Setting biaxial strain in the (001) plane to reach a given mean nearest-neighbour distance in Ga3Fe (P4_2/mnm)

The biaxial strain in the (001) plane giving Ga3Fe (P4_2/mnm) a mean nearest-neighbour distance of 2.3747 Å (within 0.0020 Å) is sought. Each run uses PBE in GPAW. Runs are available only at -1, 0, +1 and +2 %.

At +2 %: 2.4097 Å. Value so far is too high. Since stretching a crystal usually moves its atoms apart, the next setting is +1 %, which gives 2.3994 Å. From a linear fit to the last two runs, target near −1.4 %. Closest setting −1 % gives 2.3735 Å. Result 2.3735 Å at −1 %, within tolerance. Search ends.